# Search among films that contain oxygen for a given work function

Among 15 films that contain oxygen, the search is for one with a work function of 3.172 eV within 0.100 eV, using PBEsol calculations in the unnamed code, one candidate at a time. The table below lists the mean nearest-neighbour distance for each candidate, taken from earlier calculations.

```
candidate	crystal structure	film	mean nearest-neighbour distance (Å)
Ba2MoO4(001)	I4/mmm	13.5 Å	2.218
Gd2SeO2(10-11)	P-3m1	9.0 Å	2.317
TiO(100)	C2/m	14.1 Å	1.970
HfVO4(001)	P2_1	14.9 Å	1.959
LaTiO3(100)	Pnma	5.6 Å	2.001
Pr2SeO2(11-20)	P-3m1	3.9 Å	2.310
Ti3O5(001)	Cmcm	9.9 Å	1.883
Nb2VWO8(010)	Cmm2	3.4 Å	1.936
W3SO5(110)	–	10 Å, S at the surface	2.002
TiWO4(010)	Cmmm	13.7 Å	1.941
Sr2FeClO3(100)	P4/nmm	5.8 Å	2.211
LiTi2O4(010)	Imm2	10.0 Å	1.904
Sr2Cu3O5(100)	Cmmm	3.9 Å	1.978
SrYCoO4(100)	I4mm	9.2 Å	2.020
Ce2Eu3O5(110)	–	9 Å, Ce at the surface	2.396
```

Earlier results for films that contain oxygen show that those with a larger mean nearest-neighbour distance mostly have a smaller work function, and this guides the choice.

The first candidate is Ba2MoO4(001), with a work function of 1.036 eV. Too low. Next comes Ti3O5(001), whose mean nearest-neighbour distance is smaller, at 1.883 Å, and its result is 3.183 eV. That value lies close enough to 3.172 eV, and this crystal ends the search after two runs.